# A target density among crystals that contain tungsten

The task is to find which of 11 crystals that contain tungsten has a density of 12.793 g/cm³, within 0.300 g/cm³. The density is calculated for one candidate at a time with r2SCAN+SOC in the unnamed plane-wave code.

The mean atomic mass of each candidate is already known and is listed below.

| candidate | mean atomic mass (u) |
|---|---|
| Ta4W (I4/m) | 181.53 |
| W2MoN3 (I4/mmm) | 84.28 |
| TiAl2W5 (P-4m2) | 127.63 |
| WC (rock salt) | 97.93 |
| WP2 (Cmc2_1) | 81.93 |
| CrWSi2Ge2 (Amm2) | 72.88 |
| W3MoN4 (P-6m2) | 87.94 |
| ZrW2N3 (I4/mmm) | 83.49 |
| HfW2N3 (I4/mmm) | 98.03 |
| TiW2N3 (I4/mmm) | 76.26 |
| W3As4 (I4/mmm) | 121.60 |

In crystals that contain tungsten, the density is mostly higher when the mean atomic mass is higher, as earlier results show. The search uses this trend to pick candidates.

1. The search starts with WC, which gives 15.649 g/cm³.
2. The result is too high, so the next candidate has a lower mean atomic mass: CrWSi2Ge2, with 72.88 u. It gives 8.945 g/cm³.
3. From the last two results, a linear estimate puts the target at about 87.26 u in mean atomic mass. Among those left, W3MoN4 is nearest at 87.94 u, and its result is 14.362 g/cm³.
4. The last two results define a straight line that meets the target at a mean atomic mass of about 83.58 u. The nearest remaining candidate, ZrW2N3 at 83.49 u, yields 12.921 g/cm³.

This crystal meets the target of 12.793 g/cm³, found after four runs.